The task is to find the pressure that gives Al2SbP (P-4m2) an isotopically pure lattice thermal conductivity at 300 K of 29.71 W/(m K), to within 0.50 W/(m K). The runs use PET-OMAD-S+D3(BJ) in UPET. Calculations are available only at the following settings: 0, 1, 2 and 4 GPa.

The search begins at 4 GPa, with a result of 22.43 W/(m K). The opening run took the outermost setting and fell short of the target. This leaves a single direction open. Moving to 2 GPa gives 27.49 W/(m K).

From the last two runs, a linear estimate gives about 1.1 GPa. The closest available setting, 1 GPa, yields 29.62 W/(m K). That falls within the tolerance, which ends the search. It took three runs in total.